At which pressure does the density of ScAlBi2O6 (P4/mmm) come to 8.10 g/cm³, within 0.03 g/cm³? Calculations with TPSS in VASP answer this. Only the settings 0, 4, 8 and 16 GPa are available for this search.

The first run, at 16 GPa, gives 8.75 g/cm³. The value so far is too high. Since pressure raises the density, the search moves to 8 GPa, which gives 8.45 g/cm³. A linear estimate from the last two runs puts the target near -1.3 GPa. The run at 0 GPa, the closest setting available, gives 8.11 g/cm³. This result is close enough to 8.10 g/cm³, and the search ends after three runs.

The table that follows collects the runs described above in chronological order.

| pressure (GPa) | density (g/cm³) |
|---|---|
| 16 | 8.75 |
| 8 | 8.45 |
| 0 | 8.11 |